# Search over share of Si replaced by Sn for a chosen density of Si2GeN4 (R3m)

This search looks for the share of Si replaced by Sn at which the density of Si2GeN4 (R3m) hits 5.464 g/cm³ to within 0.100 g/cm³, using PBE as implemented in the unnamed code. Only 0, 25, 50, 75 and 100 % are available as settings for a run.

At 75 % the result is 6.535 g/cm³. Too high, but one point says nothing about the direction. A second run at 100 % gives 6.927 g/cm³. A linear estimate from the last two runs points to about 7 %. We run at the closest available setting, 0 %, and get 4.864 g/cm³. Drawing a straight line through the last two points puts the target near 29 %. So we go to 25 %, which gives 5.527 g/cm³. That is within the tolerance, so the search ends here.